At what biaxial strain in the (110) plane does the volume per atom of NaLaTi2O6 (P4/mmm) reach 12.3 Å³, to within 0.1 Å³? We answer this with calculations using PBE in GPAW. The calculations can be carried out only at the following settings: -1, 0, +1 and +2 %.

We begin at 0 % and obtain 12.0 Å³. As the current value is too low and stretching a crystal usually gives it more volume, the search moves to +2 %. This gives 12.3 Å³. This is within the tolerance, so the search stops here.